This record addresses the following question: which of 14 crystals of space group Fm-3m has a shear modulus of 91.7 GPa, within 3.0 GPa? The shear modulus is calculated for one candidate at a time with PET-OMAD-S in UPET.

The mean nearest-neighbour distance of each candidate is known from earlier calculations and is listed below.

| candidate | mean nearest-neighbour distance (Å) |
|---|---|
| Rb2NbSbO6 | 2.17 |
| Li3Ag | 2.76 |
| Nb3Mo | 2.80 |
| Cr3Mo | 2.51 |
| Li3Mg | 2.96 |
| LiPt7 | 2.74 |
| AuPt7 | 2.78 |
| Cu6AuPd | 2.60 |
| LiScAl6 | 2.86 |
| K2SeBr6 | 2.81 |
| Li3Bi | 2.88 |
| Cs2AgBiBr6 | 3.00 |
| Sr6SnPbO2 | 2.76 |
| Ba2RuH6 | 1.97 |

Earlier results for crystals of space group Fm-3m show that those with a larger mean nearest-neighbour distance mostly have a lower shear modulus. This guides the choice of the next candidate.

1. The first calculation, for AuPt7, yields 41.0 GPa.
2. Since the result is below target, Cr3Mo is chosen for its smaller mean nearest-neighbour distance of 2.51 Å. It gives 91.7 GPa.

The result is close enough to 91.7 GPa, so this is the crystal that was looked for. The search took two runs.